**Picking one of the crystals of space group C222 by its minimum optical phonon frequency**

Which crystal should we pick? The candidates are 14 crystals of space group C222. The goal is a minimum optical phonon frequency of 39.8 cm⁻¹, within 3.0 cm⁻¹. We compute the minimum optical phonon frequency of each candidate separately, with SevenNet-l3i5 in SevenNet. We already know the bulk modulus of every candidate from earlier calculations. Here they are.

```
candidate    bulk modulus (GPa)
Hf3NbO8                     180
Zr3HfO8                     177
ZrTi2NbO8                   163
Hf2CoNi3Si4                 199
ZrHf3Si8                    115
NbSi4Ge6Sn                   66
TiCr2Ge6                    119
NiAuSn8                      46
Zr2GeO6                      69
Ta2NbSi6                    180
Ta3Si2Ge4                   156
CoCuSn8                      53
ZrHfGe2O8                   164
HfTi3Si8                    153
```

In earlier results for crystals of space group C222, bulk modulus and minimum optical phonon frequency mostly rise together. So we pick candidates by their bulk modulus.

Candidate one is Ta2NbSi6, with a result of 107.8 cm⁻¹. Too high, so the next pick has a lower bulk modulus. That is Zr2GeO6, at 69 GPa, and it comes out at 37.7 cm⁻¹. That is our crystal. In total we made two runs.